This search looks for the biaxial strain in the (10-10) plane that gives RbLaS2 (R-3m) an electronic permittivity of 4.34, within 0.01. All runs use r2SCAN in the unnamed plane-wave code. Calculations can be done for -2.4, -1.2, 0, +1.2 and +2.4 % and for no other settings.

Run 1, at 0 %: 4.30. This is too low. One run does not show which way to go, so a second run is made at +2.4 %. It gives 4.24. By a straight line through the last two results, the target lies near -1.6 %. -1.2 % is the closest setting available. It yields 4.34. This is within the tolerance. The search ends here.